The question is at which biaxial strain in the (100) plane the density of Hf2TiNbSi4 (Pmmm) reaches 7.833 g/cm³, within 0.010 g/cm³. Calculations with PBEsol in VASP answer it. Runs are available only at -0.8, 0, +0.8 and +1.6 %.

At 0 %, the first run gives 7.971 g/cm³.
The last result was too high. The next setting was chosen on the side indicated by a known effect. That effect is that stretching a crystal usually lowers its density. With +1.6 %, the value is 7.831 g/cm³.
This value lies close enough to the target of 7.833 g/cm³. The search is complete.